Task: among 9 crystals of space group I4/mmm that contain germanium, find one with an elastic constant C12 of 114.2 GPa (tolerance 3.0 GPa). Method: SevenNet-0, in SevenNet 0.13.0, one candidate per run.

The table lists the formation energy of each candidate as obtained in earlier calculations.

```
candidate,formation energy (eV/atom)
MnNi4Ge3,-0.1174
ThRu2Ge2,-0.7209
CoNi2Ge6,-0.2124
Ge3Te2Se,-0.1334
ThOs2Ge2,-0.4667
WGe2,-0.0184
ScNi2Ge2,-0.6156
ThPd2Ge2,-0.8223
ThGeTe,-1.0253
```

Trend for crystals of space group I4/mmm that contain germanium from earlier results: higher formation energy, mostly higher elastic constant C12. The candidates are chosen accordingly.

1. Run 1, ThPd2Ge2: 89.7 GPa.
2. Below the target, so the choice moves to a higher formation energy. ThOs2Ge2 (-0.4667 eV/atom) gives 116.3 GPa.

This meets the target of 114.2 GPa, so the search ends with this crystal.